Among 13 crystals of space group Pm, we look for one with a Debye temperature of 619.54 K ± 20.00 K. Candidates are calculated one by one with MACE-MPA-0 in MACE 0.3.16. The volume per atom of every candidate is known from earlier calculations and listed below.

```json
[
  {"candidate": "TiSi2SnO8", "volume per atom (Å³)": 9.8},
  {"candidate": "Co6Ni2Si3Ge", "volume per atom (Å³)": 10.9},
  {"candidate": "NiPd3Si2Ge2", "volume per atom (Å³)": 14.9},
  {"candidate": "Cu2Ag10Sn3Sb", "volume per atom (Å³)": 18.8},
  {"candidate": "Co2NiPtSi4", "volume per atom (Å³)": 12.7},
  {"candidate": "HfTa3Si3Ge", "volume per atom (Å³)": 15.9},
  {"candidate": "TiSbTe2Se2", "volume per atom (Å³)": 30.8},
  {"candidate": "Ta2Nb2AsP3", "volume per atom (Å³)": 16.0},
  {"candidate": "Hf2NbNiSi4", "volume per atom (Å³)": 15.4},
  {"candidate": "HfSi5N8", "volume per atom (Å³)": 11.5},
  {"candidate": "Re3MoSb2S4", "volume per atom (Å³)": 18.8},
  {"candidate": "NaLiMn2S4", "volume per atom (Å³)": 21.9},
  {"candidate": "AlIn2P2N", "volume per atom (Å³)": 20.0}
]
```

The choice follows a trend from earlier results for crystals of space group Pm: where the volume per atom is larger, the Debye temperature is mostly lower.

1. The first candidate is NaLiMn2S4, with a Debye temperature of 192.37 K.
2. Since the value falls short of the target, we pick TiSi2SnO8, with a smaller volume per atom of 9.8 Å³. Its result is 798.88 K.
3. A straight line through the last two results puts the target at a volume per atom of about 13.4 Å³. Of the remaining candidates, Co2NiPtSi4 comes nearest (12.7 Å³) and gives 462.61 K.
4. Drawing a straight line through the last two points gives a volume per atom of about 11.3 Å³ for the target. HfSi5N8, with 11.5 Å³, is the nearest remaining candidate and gives 608.21 K.

The result meets the target, so this crystal ends the search.